# Selection from crystals that contain vanadium by density of states near the Fermi level

Among 13 crystals that contain vanadium, a crystal with a density of states near the Fermi level of 0.86 states/eV per atom, within 0.03 states/eV per atom, is sought. Each candidate is calculated in turn with optB86b-vdW using VASP. The geometries used here had been relaxed with PBEsol.

The table below gives the known mean atomic mass of each candidate.

```
candidate	structure	mean atomic mass (u)
V6GeSn	P-6m2	62
ZrV2	cubic Laves	64
VMnAsP	P3m1	53
VNiSi	half-Heusler	46
VGa2	P6_222	63
LaVO3	cubic perovskite	48
VPb2	P6_222	155
ZrVCo4Si4	C2/m	49
NbVO4	P-4m2	35
VNi2	Immm	56
Ti2VCN2	Imm2	31
V6GePb	P-6m2	73
VSi2	P6_422	36
```

The choice of candidates follows a trend seen in earlier results for crystals that contain vanadium, where a higher mean atomic mass mostly goes with a higher density of states near the Fermi level. For VSi2, the first candidate, the density of states near the Fermi level comes out as 0.58 states/eV per atom. Since the value falls short of the target, a crystal with a higher mean atomic mass is chosen next. This is VNi2, at 56 u, which gives 0.85 states/eV per atom. This lies inside the tolerance, which identifies this crystal as the one sought.